Finding the biaxial strain in the (11-20) plane that gives Al2AsP (P3m1) a chosen density

Calculations with PBEsol in VASP 6.6.1 are used to find the biaxial strain in the (11-20) plane at which the density of Al2AsP (P3m1) comes to 3.18 g/cm³, within 0.01 g/cm³. For this question the available settings are -4.5, -3, -1.5 and 0 %. No other values can be computed.

Starting at 0 %, the calculation gives 3.06 g/cm³.

Here the value is too low, and stretching a crystal usually lowers its density. This points to −1.5 % as the next setting, which yields 3.12 g/cm³.

Drawing a straight line through the two latest points puts the target at roughly −3.0 %. At −3 %, the nearest available setting, the result is 3.18 g/cm³.

This is close enough to the target to fall within the tolerance, and the search finishes with three runs.